This search looks for the biaxial strain in the (0001) plane that gives SiC (wurtzite) a maximum zone-centre phonon frequency without LO shift of 807 cm⁻¹, allowing 1 cm⁻¹. All runs are done in VASP with PBE. The settings at which a run can be performed are 0, +1, +2 and +3 %, and no intermediate values are available.

A first calculation at +3 % gives 792 cm⁻¹.

The first run used the outermost setting and gave a value that is too low. Only settings on one side remain, so the next run uses +2 %. It gives 799 cm⁻¹.

Fitting a straight line to the last two results puts the target near +0.9 %. The run is made at +1 %, the nearest available setting, and gives 807 cm⁻¹.

That lies within the tolerance, so no further run is needed. Total: three runs.

Below, the complete sequence of runs is given as a table, from first to last.

```
strain (%),"max. phonon at Γ, no LO shift (cm⁻¹)"
3,792
2,799
1,807
```